Screening crystals that contain ruthenium for a desired density of states near the Fermi level

The aim is to identify which of 12 crystals that contain ruthenium has a density of states near the Fermi level of 0.443 states/eV per atom, to within 0.030 states/eV per atom. The density of states near the Fermi level is calculated with r2SCAN in VASP 6.6.1, one candidate at a time. The crystal structures used in these calculations had previously been relaxed with PBE.

The mean atomic mass of each candidate is already known and is listed in the following table.

| candidate | mean atomic mass (u) |
|---|---|
| Ni3RuSn4 (R3) | 94.0 |
| NiRu (P3m1) | 79.9 |
| CaZrRuPbO6 (F-43m) | 53.6 |
| AgRu (WC type) | 104.5 |
| Zr3Ru2WSi3 (Amm2) | 82.7 |
| RuBC (P-6m2) | 41.3 |
| NiIrRu2 (P3m1) | 113.3 |
| Sr2HfRuO6 (P4/mmm) | 55.1 |
| Sr2RuSnO6 (P4/mmm) | 49.1 |
| Al4Ni2RhRu (R-3m) | 53.7 |
| Al3NiCuRu3 (Amm2) | 63.3 |
| Al3NiRu (I4mm) | 48.1 |

In selecting candidates, use is made of the observation, based on earlier results for crystals that contain ruthenium, that a higher mean atomic mass is mostly associated with a higher density of states near the Fermi level. For AgRu, the first crystal considered, the density of states near the Fermi level comes out as 0.664 states/eV per atom. To lower the result, a candidate with a lower mean atomic mass is selected, namely Ni3RuSn4 (94.0 u). It yields 0.459 states/eV per atom. As this value is within the tolerance of the target, the search is concluded, and this crystal is the one sought.